### Search over biaxial strain in the (001) plane for a set basal-plane product of resistivity and mean free path in Rb (bcc)

PBEsol calculations in the unnamed plane-wave code are used to find the biaxial strain in the (001) plane that gives Rb (bcc) a basal-plane product of resistivity and mean free path of 25.017 ×10⁻¹⁶ Ω m². A result within 0.010 ×10⁻¹⁶ Ω m² counts as a match. No setting other than -1.6, -0.8, +0.8 and +1.6 % is open for a run.

The first calculation is done at +1.6 %. It gives 24.809 ×10⁻¹⁶ Ω m². The first run sat at the edge of the available settings. It came out too low. Settings on only one side are left to try. The run with +0.8 % gives 24.860 ×10⁻¹⁶ Ω m².

The next setting comes from a straight line through the last two runs, which gives about -1.66 %. The nearest available choice is -1.6 %. The run there gives 25.104 ×10⁻¹⁶ Ω m². A linear estimate from the last two runs puts the target near -0.74 %. The run is made at -0.8 %, the closest available setting. The result is 25.023 ×10⁻¹⁶ Ω m². This is within the tolerance of the target. The search ends.